Target: an elastic constant C33 of 314.29 GPa, tolerance 20.00 GPa, among 12 crystals of three elements. The calculations use PET-OMat-S in UPET and treat one candidate at a time. Earlier calculations supply the mean nearest-neighbour distances listed here for all candidates.

\begin{tabular}{lr}
\hline
candidate & mean nearest-neighbour distance (Å) \\
\hline
HfVGe2 (R-3m) & 2.568 \\
Al4SiC2 (R3m) & 2.135 \\
VWN2 (P-3m1) & 2.112 \\
NbGa2Ni9 (P4/mmm) & 2.526 \\
MgHg4S5 (I-4m2) & 2.559 \\
LaOs3Si2 (P6/mmm) & 2.604 \\
TaMo5N6 (P-6m2) & 2.189 \\
Ag3AsSe4 (I-42m) & 2.513 \\
ZnFe6Si (R-3m) & 2.414 \\
Ti2NbN3 (I4/mmm) & 2.112 \\
SrMnPb2 (I4/mmm) & 3.087 \\
Na6CS (P-6m2) & 2.688 \\
\hline
\end{tabular}

Earlier results on crystals of three elements guide the selection. Where the mean nearest-neighbour distance is larger, the elastic constant C33 is mostly lower.

For Ag3AsSe4, the first candidate, the calculation gives 53.07 GPa. Since the value is too low, we choose TaMo5N6, whose mean nearest-neighbour distance is smaller at 2.189 Å. Its result is 622.29 GPa. The linear estimate from the last two results is a mean nearest-neighbour distance of about 2.364 Å. The nearest remaining candidate is ZnFe6Si, at 2.414 Å, which gives 305.73 GPa. This crystal meets the target of 314.29 GPa. The search ends after three runs.